The question addressed by these PET-OMat-S calculations in UPET 0.3.1 is at which biaxial strain in the (0001) plane the density of Na2PdC2 (P-3m1) equals 3.233 g/cm³, within a tolerance of 0.010 g/cm³. Only the settings -1.2, 0, +1.2 and +2.4 % were available for the runs.

Starting from 0 %, the first result is 3.162 g/cm³. At this point the result is too low. It is known that stretching a crystal usually lowers its density. This points the search toward −1.2 %, where the value is 3.235 g/cm³.

This meets the target of 3.233 g/cm³ within the tolerance, so the search stops after two runs. Between the runs, the value would equal 3.233 g/cm³ exactly at roughly −1.17 %, by interpolation.